Among 16 crystals that contain tin, a crystal with a maximum zone-centre phonon frequency without LO shift of 345.2 cm⁻¹, to within 30.0 cm⁻¹, was sought. Candidates were calculated one after another with PET-MAD-S 1.6, using UPET 0.3.1. The table below gives the bulk modulus of every candidate, as known from previous calculations.

```
candidate           bulk modulus (GPa)
Ag3Pd3Sn2 (Pmm2)                107.06
SiSn (zinc blende)               58.12
Si9Sn (R3m)                      80.05
ZnSnO3 (R-3)                    170.08
SiSnPb (Pm)                      46.22
GeSn5N8 (I-4)                   112.76
Ge4Sn7C3 (R3m)                   66.84
GeSn5N8 (R-3m)                  187.80
Ge2SnN4 (P2_1/m)                161.11
GeSnTeS (P4/mmm)                 51.79
CuAuSn2 (Pnnm)                   82.03
GeSnTeS (Cm)                     23.56
Ti5SnN6 (C2/m)                  255.39
CdSnSeS (P4/mmm)                 59.61
Li2In3Sn2Pb (Pmmm)               40.99
Si6SnC7 (R3m)                   196.57
```

For crystals that contain tin, previous results indicated that the bulk modulus and the maximum zone-centre phonon frequency without LO shift mostly rose together, those with a higher bulk modulus having a higher maximum zone-centre phonon frequency without LO shift. This informed the selection.

1. Starting with Ge4Sn7C3, the calculation gave 590.3 cm⁻¹.
2. To lower the result, a candidate with a lower bulk modulus was selected, namely GeSnTeS (Cm) (23.56 GPa). It gave 225.9 cm⁻¹.
3. A straight line through the last two results put the target at a bulk modulus of about 37.73 GPa. Of the candidates left, Li2In3Sn2Pb came nearest, at 40.99 GPa, and it gave 226.5 cm⁻¹.
4. To raise the result, a candidate with a higher bulk modulus was selected, namely SiSn (58.12 GPa). It gave 336.6 cm⁻¹.

This crystal satisfied the requirement of 345.2 cm⁻¹, and the search closed after four runs.